Question: at which biaxial strain in the (001) plane does the minimum direct gap of Ti2BrN2Cl (Pmm2) reach 0.982 eV, within 0.006 eV? Answered by calculations with MS2 in VASP. The geometries used here come from a relaxation with PBE+D3(BJ). Only the settings -1.5, -0.75, 0, +0.75 and +1.5 % are available for calculation.

First run, at 0 %: 0.953 eV. Since the value is too low and one run cannot show the direction, the next run is at +1.5 %. It gives 0.900 eV. The linear estimate is about -0.82 %, and the nearest setting available is -0.75 %. It gives 0.983 eV. That meets the target of 0.982 eV within the tolerance, so no further run is needed.

All runs described above are listed below in the order in which they were made.

| strain (%) | minimum direct gap (eV) |
|---|---|
| 0 | 0.953 |
| 1.5 | 0.900 |
| -0.75 | 0.983 |